Our question is which of 12 crystals that contain scandium has a minimum direct gap of 4.64 eV, allowing a tolerance of 0.10 eV. We calculate the minimum direct gap with r2SCAN in VASP 6.6.1, one candidate after another.

The table below lists the formation energy of all candidates, taken from calculations done earlier.

```
candidate   structure  formation energy (eV/atom)
ScAl5N6         P-4m2                     -1.6512
Sc2AlInN4       P-4m2                     -1.3032
ScAlInN3         Imm2                     -1.0723
ScAlB2N4         P3m1                     -0.9627
ScAl2In3N6         C2                     -0.6877
YScGa2O6        P-3m1                     -2.9867
Sc5AlN6        P4/mmm                     -2.0250
ScInC3N6           Cm                     -0.4176
KScHf2O6        I-42m                     -3.4571
YScB2N4            Cm                     -1.0791
Sc2O3             R-3                     -3.7943
ScTaPb2O6       Fm-3m                     -2.6093
```

To choose among the candidates, we rely on earlier results for crystals that contain scandium. In those, a higher formation energy has mostly been accompanied by a smaller minimum direct gap.

1. A first calculation for KScHf2O6 gives 3.63 eV.
2. That falls short of the target, so we move to a lower formation energy and calculate Sc2O3 (-3.7943 eV/atom). The result is 4.69 eV.

So this is the crystal we were looking for, with a result close enough to 4.64 eV. The search took two runs.